We're looking through 11 crystals of space group P-6m2 for a density of 11.257 g/cm³, with a tolerance of 0.300 g/cm³. The density of each candidate is calculated with SevenNet-l3i5 in SevenNet as we go.

Each candidate comes with a known mean atomic mass:

```
candidate   mean atomic mass (u)
BaSrHf2S6                   77.4
Al5CuRu                     42.8
Nb2AlN3                     42.5
TiCu7                       61.6
Eu2Sc2As2C                  79.4
Zn2AgAuPd2                 108.1
Y4SbAsS3                    72.1
WMoC2                       76.0
Sc2CuSiN4                   29.7
RbZnCO3F                    32.8
VMnFe4                      54.9
```

Going by earlier results for crystals of space group P-6m2, those whose mean atomic mass is higher mostly have a density that is higher. That steers the next pick.

The search opens with Y4SbAsS3, with a density of 4.478 g/cm³. This undershoots. The search turns to Eu2Sc2As2C, whose mean atomic mass is higher at 79.4 u. The result is 5.532 g/cm³. The result lies below the target. The next candidate therefore has a higher mean atomic mass, namely Zn2AgAuPd2 at 108.1 u, and gives 11.290 g/cm³. So the search is over, since this crystal is the one being looked for.